### Screening crystals of space group Pm for a target minimum direct gap

Question: which of 9 crystals of space group Pm has a minimum direct gap of 0.77 eV, within 0.03 eV? The minimum direct gap is calculated for one candidate at a time with optB88-vdW in CP2K 2026.2.

Already available for all candidates is the mean atomic mass, shown below.

\begin{tabular}{lr}
\hline
candidate & mean atomic mass (u) \\
\hline
HfSiGe3SnN8 & 46.80 \\
PtSn3Se3S5 & 79.04 \\
Pb4TeSeS2 & 137.44 \\
ZrSiGe3SnN8 & 40.57 \\
W2Mo2Te5S3 & 107.81 \\
W2Mo2TeSe7 & 103.33 \\
AlGaIn2P4 & 56.28 \\
WMoBr4O4 & 66.34 \\
Hf5GeN8 & 76.94 \\
\hline
\end{tabular}

Guided by earlier results for crystals of space group Pm, where a higher mean atomic mass mostly came with a smaller minimum direct gap, the search picks candidates accordingly. The first candidate is HfSiGe3SnN8, and its minimum direct gap comes out as 1.42 eV. Next, W2Mo2Te5S3, picked for its higher mean atomic mass of 107.81 u because the last value was too high. It returns 0.74 eV. This is the crystal the search was looking for, so it ends here.